### Finding the share of W replaced by Mo that gives WO3 (ReO3 type) a target density

The task is to find the share of W replaced by Mo at which WO3 (ReO3 type) has a density of 6.0 g/cm³, within 0.1 g/cm³. Calculations with PBE in the unnamed plane-wave code provide the answer. For this task, you pick your runs from 0, 25, 50, 75 and 100 % and from nothing else.

At 25 %, the first calculation yields 6.2 g/cm³. Too high, and with only one point you cannot tell the direction. The next run, at 75 %, gives 4.9 g/cm³.

With the target bracketed by 25 % and 75 %, you choose 50 % between them and obtain 5.6 g/cm³. No setting reaches the target of 6.0 g/cm³. The neighbouring settings 25 % and 50 % give results on either side of it, but neither lies within the tolerance. The closer one is 25 %, with 6.2 g/cm³. A straight line between the two results crosses the target at about 33 %.